## Search over pressure for a chosen change in volume per atom of TaVO5 (P2_1/m)

At which pressure does the change in volume per atom of TaVO5 (P2_1/m) reach −1.01 %, within 0.10 %? I answer this with PET-OMat-S calculations in UPET 0.3.1. Runs are possible at 1.5, 3, 4.5 and 6 GPa, and at no settings outside this list.

At 3 GPa, the first calculation yields −2.06 %. That is too low, and one run does not tell me which way to go, so I make a second run at 4.5 GPa. It gives −2.88 %.

A linear estimate from the last two runs puts the target near 1.1 GPa, so I run at 1.5 GPa, the closest setting available. It gives −1.06 %. With that, the target is met and no further runs are needed.